Matching a required maximum atomic spin moment within crystals that contain silicon

The search covers 13 crystals that contain silicon. Target: a maximum atomic spin moment of 3.4 μB, tolerance 0.1 μB. Each candidate is calculated separately with LDA in CP2K.

Candidate mean nearest-neighbour distances from earlier calculations are tabulated below.

```
candidate	structure	mean nearest-neighbour distance (Å)
CoSi	CsCl type	2.365
Mn2GaCo4Si	P4/mmm	2.386
Co4Si3Ge	Pm	2.249
MnSi2	I4/mmm	2.388
Fe3Si	Fm-3m	2.377
FeSi	P6/mmm	2.344
VFe2Si	Heusler	2.388
Ti2Si3Sn2C3	R3m	2.069
MnNi2Si	Heusler	2.408
FeSiGeO6	P2	1.659
MnFe2Si	Heusler	2.372
Co2Ni2SiGe	P3m1	2.294
CrSiTe3	R-3	2.507
```

Within crystals that contain silicon, earlier results link a larger mean nearest-neighbour distance to a larger maximum atomic spin moment in most cases. The selection relies on this. Starting with VFe2Si, the calculated maximum atomic spin moment is 0.4 μB. The result is below the target, so the next candidate has a larger mean nearest-neighbour distance: CrSiTe3, at 2.507 Å. It gives 3.4 μB. This is the crystal sought, and the search ends.